HfAlTlBi2 (P-4m2): the volume per atom as a function of the biaxial strain in the (100) plane

For HfAlTlBi2 (P-4m2), the volume per atom is to be brought to 30.3 Å³, within 0.1 Å³, by varying the biaxial strain in the (100) plane. Calculations with PET-OMAD-S in UPET 0.3.1 supply the values. Only the settings -2.4, -1.6, -0.8 and 0 % can be computed.

The first run, at 0 %, gives 31.0 Å³. The value so far is too high. Since stretching a crystal usually gives it more volume, the next setting is -1.6 %. It gives 30.4 Å³. With the target at 30.3 Å³, the result falls within the tolerance. The search therefore stops.